The aim here is to find the pressure at which the volume per atom of ZrS2 (CdI2 type) reaches 22.61 Å³, within 0.09 Å³. Calculations with r2SCAN+rVV10 in the unnamed code provide the answer. Runs are available at -1, 0, 0.3, 1.5, 3, 5, 7.5 and 10 GPa and at no other settings.

A first calculation at 0 GPa yields 22.84 Å³. It is known that pressure lowers the volume per atom. Since the value found so far is too high, the search shifts accordingly to 5 GPa, where the result is 20.60 Å³. On a linear estimate, the target lies at about 0.51 GPa. The nearest setting that can be used is 0.3 GPa, and it gives 22.62 Å³. The result sits close enough to the target to count as a hit, and the search finishes after three runs.